# Searching crystals of space group Immm that contain carbon for a target density of states near the Fermi level

This search goes through 15 crystals of space group Immm that contain carbon looking for a density of states near the Fermi level of 0.68 states/eV per atom within 0.01 states/eV per atom. The density of states near the Fermi level of each candidate comes from a separate PBEsol calculation in VASP 6.6.1. Earlier calculations give the volume per atom of all candidates, collected in the following table.

| candidate | volume per atom (Å³) |
|---|---|
| ZrTi2C3 | 10.9 |
| Mn3C4 | 7.6 |
| Hf2TaC3 | 11.7 |
| Ta3NiC4 | 10.2 |
| Ga3RuC4 | 11.3 |
| ZrHf2C3 | 12.4 |
| ZrW2C3 | 10.9 |
| TiNb2C3 | 10.7 |
| Hf3CN2 | 11.6 |
| Zr3CN2 | 12.1 |
| Hf3Ti2C5 | 11.3 |
| Zr2Hf3CN4 | 11.7 |
| Ta2NbC3 | 11.0 |
| Hf2NbCN2 | 11.3 |
| Mg3NiC4 | 10.5 |

In earlier results for crystals of space group Immm that contain carbon, the density of states near the Fermi level was mostly lower where the volume per atom was larger. We use that to pick the next candidate.

1. First up is Zr3CN2. The calculation gives a density of states near the Fermi level of 0.29 states/eV per atom.
2. Since we fell short, the next choice is Ta3NiC4, with a smaller volume per atom of 10.2 Å³. Its result is 0.40 states/eV per atom.
3. The result is below the target. Next is Mn3C4, whose volume per atom is smaller at 7.6 Å³, and it comes out at 0.68 states/eV per atom.

The result lies within the tolerance, which makes this crystal the answer.